The target is a volume per atom of 16.225 Å³ for PbF2 (Pnma), with a tolerance of 0.030 Å³. The setting varied is biaxial strain in the (001) plane. Each run is a PET-OMAD-S calculation in UPET. The settings that can be computed are 0, +1.2, +2.4 and +3.6 %.

The first calculation is done at 0 %. It gives 15.763 Å³. A value that is too low calls for a change of setting. It is known that stretching a crystal usually gives it more volume. This points to +2.4 %. With +2.4 %, the value is 16.206 Å³. The result meets the target within the tolerance. No further runs are needed.